The target is a Young's modulus of 554 GPa for TiB2 (P6/mmm), with a tolerance of 6 GPa. We vary the share of Ti replaced by Ta and calculate each setting with PET-OMAD-S in UPET 0.3.1. Keep in mind that calculations can be run only at 0, 33.3, 66.7 and 100 %, so the answer has to be one of these settings.

Our starting point is 100 %, which gives 445 GPa. Since the first run, at the very edge of the range, fell short of the target, the search could only move one way. The run at 66.7 % followed and returned 501 GPa. Drawing a straight line through the last two results, we expect the target at about 35 %. The nearest setting we can use is 33.3 %, and it gives 535 GPa. From the last two runs, a linear estimate gives about 15 %. At 0 %, the nearest available setting, the result is 555 GPa. The result lies within the tolerance, which completes the search after four runs.